The aim is to find, among 12 crystals that contain sodium, a crystal whose band gap is 2.7 eV to within 0.2 eV. Candidates are calculated one after another using WC in GPAW 26.7.0. Prior to these calculations, all structures were relaxed using PBEsol.

Each candidate is listed below together with its known mean atomic mass.

```
candidate         mean atomic mass (u)
NaLaZr2O6 (Cm)                   44.03
NaSbO3 (Cmcm)                    38.55
NaScPd6O8 (Pm-3)                 52.15
NaZnAs (P4/nmm)                  54.43
NaW2O4 (spinel)                  64.95
NaLiAl2O4 (C2/m)                 18.49
NaN3 (R-3m)                      16.25
NaCdHBr2 (Pmmm)                  59.24
NaW2O6 (Fm-3m)                   54.07
NaPTeSe (R3m)                    65.13
NaZr2BiO6 (Pmm2)                 51.04
Na3AsS4 (P-43m)                  34.02
```

The selection is guided by a trend seen in earlier results for crystals that contain sodium: those with a higher mean atomic mass tend to have a smaller band gap.

Calculation begins with NaZnAs, which gives 0.4 eV.

Being too low, the last result points to a lower mean atomic mass. Na3AsS4, with 34.02 u, is calculated next and gives 2.8 eV.

This crystal therefore meets the requirement, and the search concludes after two runs.